The transverse strain of SnO2 (rutile) is to be brought to 0.77 %, within 0.07 %, by adjusting the strain along [001] under uniaxial stress. Each run is a SevenNet-l3i5+D3(BJ) calculation in SevenNet 0.13.0. The available runs are limited to the settings -2, -1, +1 and +2 %.

A first run at +1 % gives −0.36 %. The last value was too low, and a crystal that is stretched in one direction usually shrinks across it. Accordingly, −1 % is tried next and yields 0.36 %. The straight line through the two most recent results meets the target at about −2.1 %. The nearest possible setting is −2 %, and it gives 0.72 %. This falls within the tolerance of the target, so the search ends.